This entry follows a search among 13 crystals of space group I-4m2 for an elastic constant C13 of 122.77 GPa, to within 3.00 GPa. Each candidate was calculated in turn with PET-OMAD-S in UPET.

Earlier calculations give the following values of mean nearest-neighbour distance for the candidates.

| candidate | mean nearest-neighbour distance (Å) |
|---|---|
| In3AsP2 | 2.57 |
| YScAl2Ga4N8 | 1.95 |
| Si4SnC5 | 1.92 |
| Hg5Se4S | 2.62 |
| Ge4SnPb | 2.57 |
| Ga3BiP2 | 2.44 |
| Ga3AsP2 | 2.38 |
| Ga5AsP4 | 2.37 |
| Cd4HgS5 | 2.53 |
| Hf2Ti2CN | 2.15 |
| Al3AsP2 | 2.39 |
| Mg5Se4S | 2.54 |
| AlSnBrN2 | 2.03 |

Within crystals of space group I-4m2, the mean nearest-neighbour distance and the elastic constant C13 have mostly moved in opposite directions in earlier results: a larger mean nearest-neighbour distance, a lower elastic constant C13. That helps decide where to look.

The search begins with Ge4SnPb, which gives 38.41 GPa.

That is too low, so a crystal with a smaller mean nearest-neighbour distance comes next: Si4SnC5, with a mean nearest-neighbour distance of 1.92 Å. It gives 121.69 GPa.

That settles it. This crystal is the one looked for, after two runs in total.